I ask at which biaxial strain in the (001) plane the volume per atom of YGe3 (Cmcm) reaches 20.361 Å³, within 0.040 Å³, and answer this with PET-MAD-S 1.6 calculations in UPET 0.3.1. Only the settings -3, -2, -1 and 0 % could be computed, so the answer has to be chosen from among them.

The initial run at 0 % gives a value of 20.629 Å³. At this point my result was too high. It is known that stretching a crystal usually gives it more volume, so the next setting I chose was -2 %, and it yielded 20.057 Å³. From a linear estimate based on the last two runs, I expect the target near -0.9 %. I run the closest available setting, -1 %, and obtain 20.340 Å³. The result agrees with 20.361 Å³ within the tolerance, which concluded the search. In total I made three runs.

The runs are summarized below in the order in which they were made.

\begin{tabular}{lr}
\hline
strain (\%) & volume per atom (Å³) \\
\hline
0 & 20.629 \\
-2 & 20.057 \\
-1 & 20.340 \\
\hline
\end{tabular}